At which biaxial strain in the (0001) plane does the density of WN (WC type) reach 16.07 g/cm³, within 0.06 g/cm³? This was determined by PBEsol calculations in GPAW 26.7.0. The available settings are limited to -3, -1.5, 0, +1.5 and +3 %.

A first calculation at 0 % gives a value of 16.33 g/cm³. The result up to this point is too high. Given that stretching a crystal usually lowers its density, the setting +1.5 % is taken next, and it gives 16.03 g/cm³.

This value meets the target within the tolerance, and the search is therefore complete. An interpolation between the runs places the exact target of 16.07 g/cm³ near +1.30 %.